At which strain along [001] under uniaxial stress does the uniaxial stress of In2AsP (P-4m2) reach 0.49 GPa, to within 0.10 GPa? Calculations with PBEsol in GPAW are used to find out. Only the settings -2, -1, +1 and +2 % are available for calculation.

The first run, at -2 %, gives -1.01 GPa.

So far the result is too low. Given that more stretching needs more tensile stress, the setting on the side indicated is +1 %, and it yields 0.54 GPa.

Since this is close enough to 0.49 GPa, the search ends at this point.

An interpolation between the runs puts the point of exactly 0.49 GPa at roughly +0.90 %.